The aim is to identify, from 14 crystals that contain nickel, a crystal whose longitudinal speed of sound equals 6.461 km/s with a tolerance of 0.070 km/s. Candidates are calculated one after another with MACE-MPA-0 in MACE 0.3.16.

The candidates are listed below together with their mean nearest-neighbour distance, as obtained in earlier calculations.

```
candidate           mean nearest-neighbour distance (Å)
Ni3Pd (C2/m)                                     2.5104
CoNiRuSi6 (P3m1)                                 2.3386
Fe3CoNi4Pd4 (Pmm2)                               2.5993
Ni5Cu (Cm)                                       2.4780
Ni5Pd (P2/m)                                     2.4915
NiCu2Ir (Pmm2)                                   2.5632
Ni7Cu (Fm-3m)                                    2.4982
Ni4P3S5 (R3)                                     2.1929
Fe3Ni3Sn2 (P-6m2)                                2.5383
Ni4PtGe (P-6m2)                                  2.4305
Ni2Si3Ge (Pn-3m)                                 2.3960
LiNi3C (Pm-3m)                                   2.0335
Fe3Ni5Pt4 (Pmmm)                                 2.6005
FeNi3Pt4 (P-4m2)                                 2.6109
```

For crystals that contain nickel, earlier data suggest that the longitudinal speed of sound is mostly lower where the mean nearest-neighbour distance is larger, which is used to direct the search.

Ni5Pd is calculated first and gives 5.808 km/s. With the value too low, a smaller mean nearest-neighbour distance is sought, and Ni2Si3Ge (2.3960 Å) is selected. It returns 6.075 km/s. A linear estimate based on the two latest results gives a mean nearest-neighbour distance of about 2.2579 Å. The closest remaining crystal, Ni4P3S5 (2.1929 Å), yields 6.316 km/s. Joining the two most recent results with a straight line indicates a mean nearest-neighbour distance of roughly 2.0707 Å. LiNi3C, at 2.0335 Å, is the closest remaining choice and returns 6.452 km/s. The target is reproduced within the tolerance, and this crystal is accordingly selected.